Lattice parameter a of Ta (bcc) as a function of share of Ta replaced by W

The target is a lattice parameter a of 3.2438 Å for Ta (bcc), within 0.0070 Å. I varied the share of Ta replaced by W and calculated each setting with PET-MAD-S 1.6 in UPET. The runs are limited to 0, 25, 50, 75 and 100 %.

The first run, at 25 %, gives 3.2665 Å. This is too high. I needed a second point to see the direction. At 0 % I get 3.3097 Å. The result moved away from the target. The next run, at 50 % on the other side, gives 3.2303 Å. So there is no setting that works. 3.2438 Å lies between what 25 % and 50 % give, and they are adjacent. Both results are outside the tolerance. Of the two, 50 % is closer at 3.2303 Å. A straight-line estimate gives about 41 % for the target.